# Value of the pressure for a chosen density in Zr (hcp)

The task is to find the pressure at which Zr (hcp) has a density of 7.4 g/cm³, within 0.2 g/cm³, using PBE in the unnamed plane-wave code. Calculations are available only at the following settings: -2, -1, 0, 1.8, 4.2, 9, 18, 30, 45 and 60 GPa.

The run at 60 GPa comes first and gives 9.4 g/cm³. The result is too high, and because pressure raises the density, the next setting is 4.2 GPa. It yields 6.8 g/cm³. A straight line through the last two runs reaches the target at about 17.1 GPa. The nearest available setting, 18 GPa, gives 7.5 g/cm³. This is within the tolerance, which ends the search after three runs.